Finding a crystal with a set transverse speed of sound among crystals that contain potassium

The task is to find, among 14 crystals that contain potassium, one whose transverse speed of sound is 1.47 km/s, within 0.06 km/s. Candidates are calculated one after another with PET-OMAD-S in UPET. The table below lists the volume per atom for each candidate, taken from earlier calculations.

| candidate | structure | volume per atom (Å³) |
|---|---|---|
| KC | I4_1/acd | 25.52 |
| K4H3I | Pm-3m | 31.76 |
| CsKS | P4/nmm | 34.59 |
| KNaHgTe2 | P-4m2 | 36.32 |
| KIn6Ag4 | P-6m2 | 23.13 |
| K6ZnCdH10 | I-42m | 17.54 |
| KMgH3 | cubic perovskite | 12.58 |
| KIn6Cu4 | P-6m2 | 20.23 |
| KCuO | I4/mmm | 19.25 |
| KZnSb | P4/nmm | 27.90 |
| K3NaH4 | Pm-3m | 20.19 |
| K2NaInF6 | Fm-3m | 15.89 |
| K2BrCl | P4/mmm | 32.90 |
| KMgP | P4/nmm | 24.50 |

Among crystals that contain potassium, a larger volume per atom has mostly gone with a lower transverse speed of sound in earlier results, and this guides which candidate we try.

1. Candidate one: K2NaInF6. Result: 2.49 km/s.
2. The last value is too high. A larger volume per atom points to KMgP, at 24.50 Å³, which gives 3.08 km/s.
3. KMgP does not follow the rule of thumb: its result lies further from the target. Other things besides the volume per atom matter, and the search continues. To bring the value down I go to a larger volume per atom: KNaHgTe2 at 36.32 Å³ gives 1.11 km/s.
4. A linear estimate based on the last two results gives a volume per atom of about 34.16 Å³. The closest remaining candidate, CsKS with 34.59 Å³, gives 1.49 km/s.

The result is close enough to 1.47 km/s, so we have found the crystal we were after.